# Searching crystals that contain gallium for a wanted minimum direct gap

The target was a minimum direct gap of 0.468 eV, within 0.090 eV. The candidates were 13 crystals that contain gallium. I calculated one at a time, with LAK in VASP. The structures were relaxed first, with PBEsol. These calculations used them as they were. Here are the candidates with their known mean atomic masses:

| candidate | structure | mean atomic mass (u) |
|---|---|---|
| GaInSb2 | P-4m2 | 107.0 |
| Ga2O3 | R-3c | 37.5 |
| GaInO3 | C2/m | 46.5 |
| Al2Ga4SbP5 | Pm | 50.8 |
| Ga2PN | Cm | 46.1 |
| Sc2GaN3 | I4/mmm | 33.6 |
| GaIn4N5 | R-3m | 59.9 |
| Ga2InSb2P | I-4m2 | 88.1 |
| Al2GaInN4 | P3m1 | 36.8 |
| AlGa3Cu4O8 | P-3m1 | 38.6 |
| NbGaC2 | P6_3mc | 46.7 |
| AlGa2N3 | Immm | 34.7 |
| GaIn2As3 | P3m1 | 87.4 |

Among crystals that contain gallium, a higher mean atomic mass mostly goes with a smaller minimum direct gap. That guides the choice here. GaInO3 came first, with a result of 2.383 eV. The value was too high, so the next candidate needed a higher mean atomic mass. GaIn2As3 has 87.4 u. Its result was 0.430 eV. This one fits, so I stopped here.